### Adjustment of shear strain between [001] and [010] to set the band gap of MgSiN2 (Pna2_1)

At which shear strain between [001] and [010] does the band gap of MgSiN2 (Pna2_1) come to 4.04 eV, within 0.01 eV? Runs with PBEsol in Quantum ESPRESSO were made to find out. Runs were possible only at the following settings: 0, +1.2, +2.4 and +3.6 %.

The run at 0 % came first and gave 4.07 eV. With the first run already at the end of the available settings and its result too high, only one side was left to search. The run at +1.2 % followed and gave 4.04 eV. The value lay within the tolerance, which ended the search.